# Finding the pressure that gives Lu (hcp) a target density of states near the Fermi level

We run GPAW with PBEsol at several values of the pressure until the density of states near the Fermi level of Lu (hcp) lies within 0.006 states/eV per atom of 1.624 states/eV per atom. The setup permits runs at 0, 2, 4 and 8 GPa. No intermediate or further settings enter the calculation.

We begin with a run at 8 GPa. It gives 1.512 states/eV per atom. With the first setting at the edge of the range and its value too low, the search has only one direction to go. It proceeds to 2 GPa, which gives 1.578 states/eV per atom. The last two runs define a line that meets the target at roughly −2.2 GPa. We take the nearest setting, 0 GPa, and get 1.627 states/eV per atom. That meets the tolerance, so no further run is needed.